### Target mean nearest-neighbour distance for In2CuAu4Sn (Pmm2) and the pressure that gets there

Runs with r2SCAN in VASP are used to pin down the pressure at which the mean nearest-neighbour distance of In2CuAu4Sn (Pmm2) equals 2.72 Å, to within 0.01 Å. Runs can only be done at 0, 4, 8, 12 and 16 GPa. Nothing in between is available.

Starting at 0 GPa, the result is 2.76 Å. Current result too high. Physically, pressure usually brings the atoms closer together. That points towards 4 GPa, which returns 2.74 Å. The last two runs, joined by a straight line, point to roughly 8.0 GPa. Running at 8 GPa, the nearest available, gives 2.72 Å. This meets the target of 2.72 Å to within the tolerance, and the search ends.